Biaxial strain in the (0001) plane as a means to set the effective hole mass of Mo2TeSe3 (P3m1)

The question is at which biaxial strain in the (0001) plane the effective hole mass of Mo2TeSe3 (P3m1) reaches 0.94 mₑ, within 0.01 mₑ. Calculations with LDA in PySCF 2.15.1 answer it. The crystal structures had been relaxed with PBE+D3(BJ) before these calculations. The available runs are limited to -1, -0.5, 0, +0.5 and +1 %.

At -0.5 %, the first run gives 1.08 mₑ. The value is too high. The direction is not yet known. A second run at 0 % gives 1.02 mₑ. A straight line through the last two runs reaches the target at about +0.67 %. The nearest setting available is +0.5 %. It gives 0.97 mₑ. By a linear estimate from the last two runs, the target lies at about +0.80 %. The next run is at +1 %, the closest setting. It gives 0.92 mₑ. No setting meets the target of 0.94 mₑ. It lies between the results for +0.5 % and +1 %, which are neighbours. Both miss the tolerance. The nearest result is 0.92 mₑ, from +1 %. Linear interpolation puts the target at about +0.80 %.

For reference, the runs are listed below in the order in which they were made.

| strain (%) | hole mass (mₑ) |
|---|---|
| -0.5 | 1.08 |
| 0 | 1.02 |
| 0.5 | 0.97 |
| 1 | 0.92 |